For CdI2 (CdI2 type), the aim is to find the number of layers at which the electron affinity comes to 3.292 eV, within 0.002 eV, using PBE0@PBE calculations in GPAW. Before these calculations, all structures were relaxed with r2SCAN+rVV10. Only the settings 1, 2, 3 and 4 layers were available for the runs.

Starting at 3 layers, the calculation gives 3.289 eV.

The value is too low. Which way to move is not yet known from one run, so 4 layers is tried next and gives 3.293 eV. The tolerance is satisfied at this point, which concludes the search.